Target: a density of 6.251 g/cm³ for ZnCdO2 (P-4m2), within 0.005 g/cm³. Setting varied: biaxial strain in the (100) plane. Method: PBEsol in SIESTA. Only the settings -1, -0.5, 0, +0.5 and +1 % can be used here, so any value in between has to be judged from these runs.

The first run, at 0 %, gives 6.297 g/cm³. The current value is too high, and stretching a crystal usually lowers its density. This points to +0.5 % as the next setting. The run gives 6.266 g/cm³. We moved toward the target but did not reach it, so we continue to +1 %. The result is 6.242 g/cm³. Between the neighbouring settings +0.5 % and +1 % the result passes through the target of 6.251 g/cm³, but neither setting lands inside the tolerance. The best available is +1 %, giving 6.242 g/cm³. A straight-line estimate places the crossing near +0.81 %.